This workflow looks for the share of Ga replaced by In that brings the lattice parameter a of Ga3AsP2 (Cc) to 7.0109 Å, allowing a deviation of 0.0300 Å, and answers the question with PET-OMat-S calculations in UPET. No runs can be made between the listed settings, which are 0, 33.3, 66.7, 83.3 and 100 %.

The initial run is made at 0 % and returns 6.8401 Å.
With the starting setting at the edge of what is available and its result below the target, the search can only proceed in one direction. It moves to 33.3 %, where the calculation returns 7.0201 Å.
This meets the target within the allowed tolerance, and the search ends with two runs in total.
An interpolation between the calculated points places the exact value of 7.0109 Å at about 31.6 %.